Among 15 crystals that contain indium, a crystal with a longitudinal speed of sound of 5.382 km/s is sought, with a tolerance of 0.200 km/s. Each candidate is calculated in turn, using r2SCAN in the unnamed plane-wave code.

The table below lists the mean nearest-neighbour distance for each candidate. The values come from earlier calculations.

```
candidate           mean nearest-neighbour distance (Å)
In2SbAs (Pmn2_1)                                 2.6913
Ga2In5As7 (R3m)                                  2.5601
Sc4AlInN6 (Cmmm)                                 2.1664
GaIn6Sb7 (R3)                                    2.7735
LuIn3C3 (P6_3/mmc)                               2.3012
GaIn6As7 (R3)                                    2.5769
In6SbAsP4 (C222)                                 2.5973
AlIn2AsP2 (Cm)                                   2.4503
In2Ag2S3O (Pm)                                   2.3265
InAs (zinc blende)                               2.6454
In3AsN2 (I-4m2)                                  2.2703
Ga2In5N7 (R3m)                                   2.0634
ScIn3C3 (P6_3/mmc)                               2.2768
AlInSbAs (P3m1)                                  2.5636
Sc2InN3 (I4/mmm)                                 2.2300
```

For crystals that contain indium, earlier results link mean nearest-neighbour distance and longitudinal speed of sound. Those with a larger mean nearest-neighbour distance mostly have a lower longitudinal speed of sound. This relation guides the choice. Beginning with In2SbAs, the calculated longitudinal speed of sound is 3.845 km/s. A result that is too low calls for a smaller mean nearest-neighbour distance. The candidate AlIn2AsP2 has 2.4503 Å. It yields 5.231 km/s. This crystal is therefore the one that was sought.